Target Young's modulus in crystals that contain strontium: candidate search

The question is which of 12 crystals that contain strontium reaches a Young's modulus of 57.5 GPa within 7.0 GPa. Calculations with PET-MAD-S 1.6 in UPET 0.3.1 address one candidate at a time. Previously calculated volumes per atom of the candidates are as follows.

```
candidate                  volume per atom (Å³)
Sr4CdHgGe2 (R-3m)                        30.094
RbSrBi (Imm2)                            43.287
Sr6BiSbN2 (Fm-3m)                        28.097
CsRbSr2Cl6 (Amm2)                        33.427
NaSr2SiCl (P4mm)                         42.261
Sr2LuVO6 (P4/mmm)                        13.121
SrCaBi (Imm2)                            36.194
SrHgF3 (R3c)                             18.976
SrHfMoO6 (F-43m)                         13.878
SrNbO3 (cubic perovskite)                13.177
Sr4NbAlO8 (C2/m)                         13.657
SrLi2CdSb2 (Pmc2_1)                      26.437
```

The choice relies on earlier results for crystals that contain strontium: where the volume per atom is larger, the Young's modulus is mostly lower.

First candidate: Sr4NbAlO8. Its Young's modulus is 194.3 GPa.

A candidate with a larger volume per atom should bring the value down. The next one is CsRbSr2Cl6, whose volume per atom is 33.427 Å³, and it gives 22.9 GPa.

The last two results, joined by a straight line, place the target near a volume per atom of 29.436 Å³. Sr4CdHgGe2, with 30.094 Å³, is closest of those left. Result: 60.2 GPa.

This crystal matches the target of 57.5 GPa. The search ends after three runs.